## The density of Hf3TiS8 (P2/m) as a function of biaxial strain in the (001) plane, with a search for a target value

Here I determine, with PBE+D3(BJ) calculations in VASP 6.6.1, the biaxial strain in the (001) plane at which Hf3TiS8 (P2/m) has a density of 5.69 g/cm³ within 0.01 g/cm³. I can give results for -0.75, 0, +0.75 and +1.5 % only, since these are the settings at which runs are possible.

I start at 0 %, which gives 5.62 g/cm³.

The value so far is too low. Since stretching a crystal usually lowers its density, I moved to -0.75 %, which gave 5.69 g/cm³. This falls within the tolerance, so I ended the search.